**Finding a target work function among films that contain nitrogen**

The goal is a crystal with a work function of 2.51 eV. A deviation of up to 0.08 eV is accepted. There are 11 films that contain nitrogen to choose from. We calculate them one by one with PBEsol in Quantum ESPRESSO.

The table below gives the mean nearest-neighbour distance of every candidate. These values come from earlier calculations.

| candidate | crystal structure | film | mean nearest-neighbour distance (Å) |
|---|---|---|---|
| Hf2TiN3(001) | Immm | 14.0 Å | 2.1481 |
| Zr2NbN3(10-10) | P-3m1 | 11.0 Å | 2.1369 |
| Zr3CN2(001) | I4/mmm | 13.8 Å | 2.2521 |
| Ca2N(11-20) | R-3m | 10.7 Å | 2.2709 |
| Zr2Ti2CrN5(010) | Immm | 4.4 Å | 2.0897 |
| Ta5NbC3N3(010) | Amm2 | 13.6 Å | 2.0637 |
| NbN(110) | I4_1md | 4.1 Å | 2.0748 |
| Zr4HfN5(010) | Immm | 4.5 Å | 2.2059 |
| Nb2CN(11-20) | P-6m2 | 6.0 Å | 2.1027 |
| Ti2Mo2CN(100) | I-4m2 | 8.4 Å | 2.0099 |
| TaN(10-10) | P-62m | 16.5 Å | 2.0752 |

For films that contain nitrogen, a larger mean nearest-neighbour distance mostly goes with a smaller work function. The search uses this trend to pick candidates.

1. For Ti2Mo2CN(100), the first candidate, the work function is 3.97 eV.
2. This is too high. So a crystal with a larger mean nearest-neighbour distance is next: Zr2NbN3(10-10), with a mean nearest-neighbour distance of 2.1369 Å. It gives 3.83 eV.
3. Too high. The next candidate should have a larger mean nearest-neighbour distance. Zr3CN2(001), at 2.2521 Å, gives 2.54 eV.

This is the crystal that was looked for. The search took three runs.